# A target mean nearest-neighbour distance among crystals of three elements

Using PBEsol in VASP, we calculate the mean nearest-neighbour distance of 11 crystals of three elements one after the other until one of them comes within 0.0200 Å of 2.6917 Å.

The mean atomic mass is known beforehand for all candidates and is given in the following table.

| candidate | structure | mean atomic mass (u) |
|---|---|---|
| ScAuSi | P-6m2 | 90.0 |
| Mo2GeC | P-4m2 | 69.1 |
| NbBiO4 | Pmn2_1 | 61.0 |
| InCuAu | P-6m2 | 125.1 |
| InAuPd | P6_3/mmc | 139.4 |
| ZrHfS4 | P4/nbm | 66.3 |
| Au2SeO2 | I4/mmm | 101.0 |
| TiNbSe4 | Cmmm | 76.1 |
| ZnNi12Ge3 | Im-3m | 61.7 |
| Ge5Se3S2 | C2/m | 66.4 |
| AlPtMo6 | Pm-3 | 99.7 |

Earlier results suggest a useful rule for crystals of three elements: those with a higher mean atomic mass mostly have a larger mean nearest-neighbour distance. The search followed this rule.

The first candidate is AlPtMo6, and its mean nearest-neighbour distance comes out as 2.5103 Å. The last result falls short, so we go to InCuAu, where the mean atomic mass is higher (125.1 u). The calculation gives 2.6340 Å. The next candidate is chosen with a straight line through the last two results, which meets the target at a mean atomic mass of about 136.9 u. This is closest to InAuPd (139.4 u), which gives 2.7079 Å. This is the crystal we were looking for, so the search ends here.